**Pressure required for a given volume per atom of CdPbS2 (P3m1)**

The objective is a volume per atom of 29.3 Å³ for CdPbS2 (P3m1), to within 0.1 Å³, by adjusting the pressure. Each run is a PBE calculation in VASP. Calculations are available only at the following settings: 0, 0.5, 1, 1.5 and 2 GPa.

A first calculation at 0 GPa yields 30.7 Å³. The value so far is too high. Since pressure lowers the volume per atom, the next run uses 0.5 GPa, which gives 30.3 Å³. The direction was correct but the step too short. Continuing to 1 GPa gives 30.0 Å³. Drawing a straight line through the two most recent results gives an estimate of about 2.17 GPa. At 2 GPa, the nearest setting available, the value is 29.3 Å³. This is within the tolerance of the target, and the search ends.